Goal: an in-plane stress of -4.9 GPa for Co2NiRuSi8 (R3m), within 0.5 GPa, by varying the biaxial strain in the (10-10) plane. All runs use PBE in VASP 6.6.1. Runs are possible only at -2, -1, +1 and +2 %.

Run 1 at +1 %: 2.3 GPa. It is known that more stretching needs more tensile stress. As the value so far is too high, -2 % is chosen next and yields -4.8 GPa. With this result inside the tolerance, the search for -4.9 GPa is complete.